Screening crystals that contain zinc for a given band gap

Among 11 crystals that contain zinc, which one has a band gap of 3.5 eV, within 0.2 eV? PBE0@PBE calculations in GPAW are run for one candidate at a time. Relaxation of the structures was done earlier, with PBE. The mean atomic mass is known for all candidates and is given here.

```
candidate      structure  mean atomic mass (u)
Mg3Zn2CdSe3S3         Cm                    54
ZnIn2O4           spinel                    51
Zn2SiO4            I-42d                    32
Zn5HgTe6            P3m1                   108
ZnAl2O4           spinel                    26
K4ZnAs2             R-3m                    53
CdZnS2             P-4m2                    60
MgZnF4              Cmmm                    28
ZnGa2O4           spinel                    38
Mg3ZnO4             C2/m                    25
ZnF2                Pbcn                    34
```

For crystals that contain zinc, earlier results indicate that the band gap is mostly smaller where the mean atomic mass is higher. The search uses this to decide which candidate to try.

Starting with ZnGa2O4 gives a band gap of 4.7 eV. This is too high. The next candidate is ZnIn2O4, whose mean atomic mass is higher, at 51 u. It gives 3.4 eV. This is the crystal searched for. The search ends.